## Finding the strain along [0001] under uniaxial stress that gives Cd4Te2SeS (P3m1) the wanted mean nearest-neighbour distance

For Cd4Te2SeS (P3m1), we look for the strain along [0001] under uniaxial stress at which the mean nearest-neighbour distance comes to 2.721 Å, allowing 0.001 Å either way. We use optB88-vdW in SIESTA 5.4.2 for each calculation. For this question, the runs are limited to -2, -1, 0, +1 and +2 %. Other settings cannot be computed here.

For a start, we try 0 %, which gives 2.712 Å. Our result is too low, so we need to move the setting. We know that stretching a crystal usually moves its atoms apart. That points us to +2 %, which gives 2.721 Å. This falls within the tolerance, so the search is finished.